The search described here concerns the biaxial strain in the (001) plane at which the band gap of Al3InAs2P2 (Pm) attains 1.389 eV, allowing a deviation of 0.009 eV. It relies on calculations with MS2, run in GPAW 26.7.0. The calculations rest on crystal structures obtained beforehand by relaxation with PBE. The set of permitted settings comprises 0, +0.8, +1.6 and +2.4 % and nothing beyond these.

The first run, at +2.4 %, gives 1.505 eV. A result above the target at the outermost setting leaves only one direction open for the search. The calculation proceeds to +1.6 %, which gives 1.454 eV. The last two runs, joined by a straight line, indicate the target at roughly +0.58 %. The closest setting that can be used is +0.8 %, where the result is 1.393 eV. The result is therefore close enough to the target of 1.389 eV, and the search ends after three runs.